**Films that contain oxygen: a search by ionisation energy**

Which of 9 films that contain oxygen has an ionisation energy of 5.52 eV, within 0.10 eV? I calculate the ionisation energy with PBE in VASP, one candidate at a time.

The table below lists the mean nearest-neighbour distance of each candidate, taken from earlier calculations.

```
candidate	crystal structure	film	mean nearest-neighbour distance (Å)
Al4SiO8(001)	C2/m	22.3 Å	1.779
BaLaGaO4(100)	I4mm	7.9 Å	2.144
SiGeO4(100)	C2	4.2 Å	1.665
AlIn2Cu3O6(010)	C2/m	14.4 Å	1.915
NaCoO2(11-20)	R-3m	5.9 Å	1.981
Sr2MgWO6(100)	I4/m	5.6 Å	1.966
AlGa3O6(100)	–	12 Å, Al at the surface	1.876
Sr2SO(11-20)	R-3m	7.9 Å	2.503
ZnSnO3(100)	C2/m	12.6 Å	1.985
```

Among films that contain oxygen, earlier results show that a larger mean nearest-neighbour distance mostly comes with a lower ionisation energy. So I use the mean nearest-neighbour distance to decide which candidate to try.

My first calculation is for AlIn2Cu3O6(010), which gives 4.17 eV.

The result is below the target. I therefore choose SiGeO4(100), with a smaller mean nearest-neighbour distance of 1.665 Å, and get 8.14 eV.

From a linear estimate through the last two results, I expect the target near a mean nearest-neighbour distance of 1.830 Å. The closest remaining candidate is AlGa3O6(100), at 1.876 Å. It yields 6.75 eV.

After three runs, I have not found the crystal I am looking for. The results so far and the rule that guided the search put its mean nearest-neighbour distance between 1.876 Å and 1.915 Å, but none of the candidates I have not yet tried falls in that range. The closest result was for AlGa3O6(100), at 6.75 eV.